The task is to find which of 9 crystals of space group Cmmm has a transverse speed of sound of 3.1 km/s, within 0.1 km/s. The transverse speed of sound is calculated with PET-MAD-S 1.6 in UPET, one candidate at a time.

Earlier calculations give the volume per atom of every candidate. These values are collected in the following table.

```
candidate,volume per atom (Å³)
LaWB4,11.421
Mg6Te5Se,25.447
TiTaMo4,16.191
La3Pb7,30.955
ZrHf3N4,11.763
YSc2F9,17.777
V5Al,13.663
W2MoS9,27.259
Ag9AuBi2,19.420
```

Among crystals of space group Cmmm, a larger volume per atom has mostly gone together with a lower transverse speed of sound in earlier results, and the search makes use of this. First we calculate TiTaMo4, which gives 2.9 km/s. Too low. Following the rule of thumb, we choose V5Al, whose volume per atom of 13.663 Å³ is smaller, and find 3.2 km/s. Since the result is within the tolerance, the search has found its crystal.